# Finding the pressure that gives AuBr (I4_1/amd) a chosen band gap

Wanted is the pressure at which the band gap of AuBr (I4_1/amd) comes to 2.070 eV, give or take 0.040 eV. The answer comes from calculations with r2SCAN in Quantum ESPRESSO 7.5. The geometries come from an earlier relaxation with PBE. Runs are possible only at 0, 2, 4 and 6 GPa.

At 0 GPa, the first calculation gives 2.244 eV. The first run used an end setting. Its result is too high. So the remaining candidates all lie on one side. The run at 2 GPa comes next. It yields 2.051 eV. This is within the tolerance of the target. The search ends with two runs in total.